Target: an effective electron mass of 0.45 mₑ ± 0.01 mₑ for PtSn3Se2S6 (Cm). Setting varied: pressure. Method: PBE+D3(BJ) in VASP. Runs are available only at 0, 1, 2 and 3 GPa.

The first run, at 0 GPa, gives 0.59 mₑ. With the first run at an end of the range and its result too high, the remaining candidates lie on one side. 2 GPa is run next and gives 0.45 mₑ. The value falls inside the tolerance, and the search ends here.